The task is to locate the pressure at which SnTeSe (P6_3mc) reaches a lattice parameter c of 11.9262 Å, with a tolerance of 0.0020 Å. Calculations were done with PBE+D3(BJ) in VASP. Runs are available only at 0, 0.5, 1 and 1.5 GPa.

First, at 1.5 GPa: 11.8986 Å. The value so far is too low. Since pressure usually shortens the lattice parameters, the next run moves to 1 GPa, which gives 11.9112 Å. Drawing a straight line through the last two results puts the target near 0.40 GPa. At 0.5 GPa, the nearest setting available, the result is 11.9262 Å. This lies within tolerance of the target of 11.9262 Å, and the search ends after three runs.